Search among films that contain tin for a crystal with a given surface energy

The question is which of 11 films that contain tin has a surface energy of 0.524 J/m², within 0.030 J/m². I calculate the surface energy for one candidate at a time with PBEsol in VASP 6.6.1. The table below lists the mean nearest-neighbour distance of each candidate, taken from earlier calculations.

```
candidate,crystal structure,film,mean nearest-neighbour distance (Å)
LaCu2Sn2(100),P4/nmm,6.7 Å,2.715
CoCuSn(11-20),P6_3/mmc,4.2 Å,2.581
CuAuSnBi(11-20),P3m1,4.4 Å,2.583
Sn4Pb2Te3Se3(110),P2/m,7.6 Å,2.828
SnPb2TeSe2(010),Immm,13.1 Å,2.907
CdSnTeSe(11-20),R3m,6.4 Å,2.723
CuAg2Sn(010),P2_1/m,6.8 Å,2.732
Sn3PbO8(100),Cmmm,10.2 Å,2.045
NaSnSb(10-10),P6_3mc,7.5 Å,2.990
NaSnN(11-20),P6_3mc,10.0 Å,2.193
Ag3Sn(0001),P6_3/mmc,9.5 Å,2.895
```

I guide the choice by a trend seen in earlier results for films that contain tin: those with a larger mean nearest-neighbour distance mostly have a lower surface energy. For the first candidate, Ag3Sn(0001), the result is 0.742 J/m². With the result above the target, I go to a larger mean nearest-neighbour distance and calculate NaSnSb(10-10) (2.990 Å). It gives 0.537 J/m². This is the crystal sought. The search is complete.